This memo tracks a search: for ZrHfTi2O8 (Cmm2), what strain along [100] under uniaxial stress brings the effective hole mass to 2.23 mₑ within 0.01 mₑ? Each run uses r2SCAN in the unnamed plane-wave code. The settings available for runs are -1, -0.5, 0, +0.5 and +1 %, and only those.

First up is -0.5 %, giving 2.28 mₑ.

Since the result is too high and a single run gives no direction, we add a run at -1 %, which gives 2.23 mₑ. That is inside the tolerance, so the search stops here after two runs.